Biaxial strain in the (001) plane needed for a chosen in-plane stress in ScBN2 (Cm)

The in-plane stress of ScBN2 (Cm) should come to -2.8 GPa, within 0.6 GPa. I search over the biaxial strain in the (001) plane, with PBE in VASP 6.6.1. I can only run the calculation at -2, -1, +1 and +2 %.

First run, at +2 %: 5.0 GPa. So far the result is too high. I know that more stretching needs more tensile stress. That points to +1 %, and there I got 2.6 GPa. A linear estimate gives about -1.3 %. I take -1 %, the nearest setting, and get -2.9 GPa. This is close enough to -2.8 GPa. The search ends after three runs.

The table lists every run so far, in the order of execution.

| strain (%) | in-plane stress (GPa) |
|---|---|
| 2 | 5.0 |
| 1 | 2.6 |
| -1 | -2.9 |